# Volume per atom across crystals with the wurtzite structure

Among 14 crystals with the wurtzite structure, I searched for one with a volume per atom of 36.2 Å³, within 1.0 Å³. The calculations used PBE in the unnamed plane-wave code, one candidate per run. For all candidates, the mean atomic mass is known beforehand:

| candidate | mean atomic mass (u) |
|---|---|
| LiBr | 43 |
| BeTe | 68 |
| ZrC | 52 |
| TaAs | 128 |
| NaI | 75 |
| BaRu | 119 |
| SiPb | 118 |
| SnCl | 77 |
| CdSe | 96 |
| AlAs | 51 |
| CsTl | 169 |
| BiAs | 142 |
| PbSe | 143 |
| IrBi | 201 |

The choice was guided by earlier results for crystals with the wurtzite structure. In those, a higher mean atomic mass mostly came with a larger volume per atom. The search began with ZrC. That gives 15.4 Å³. Too low, so I picked PbSe, whose mean atomic mass is higher at 143 u. Its result is 36.8 Å³. So this is the crystal that meets 36.2 Å³.